To identify which of 9 crystals that contain indium has a Young's modulus of 54.5 GPa within 10.0 GPa, we calculate the candidates one at a time with PET-MAD-S 1.6+D3(BJ) in UPET. For each candidate, the formation energy is known from earlier calculations and appears in the table below.

| candidate | formation energy (eV/atom) |
|---|---|
| Y2Sc2GaInN6 (C2) | -1.4373 |
| AlIn4Sb5 (R3m) | -0.2010 |
| In6TeSe2S3 (Cm) | -0.6610 |
| AlGaIn2Sb4 (Cm) | -0.2030 |
| ScAl2InN4 (R3m) | -1.2419 |
| Ga3InP4 (P-43m) | -0.4562 |
| Al2GaIn2P5 (R3m) | -0.5032 |
| YSc5InN7 (Cm) | -1.9222 |
| Ga2In2SbAs2P (C2) | -0.3375 |

In earlier results for crystals that contain indium, the Young's modulus is mostly lower where the formation energy is higher. This guides which candidate we examine next.

The search begins with Ga2In2SbAs2P, which yields 82.5 GPa. The value exceeds the target, and we choose AlIn4Sb5, whose formation energy is higher at -0.2010 eV/atom. It gives 57.2 GPa. This crystal meets the requirement, and no further candidates need checking.